The question is at which pressure the mean nearest-neighbour distance of CsAgO (I4/mmm) reaches 2.29 Å, within 0.01 Å. I answered it with calculations using PBEsol in VASP. Keep in mind that calculations could only be done for 0, 2, 4 and 6 GPa.

A first run at 0 GPa yields 2.34 Å. So far the result is too high, and pressure usually brings the atoms closer together. That points to 4 GPa, and running it gave 2.29 Å. With that, the target is met within tolerance and no further runs are needed.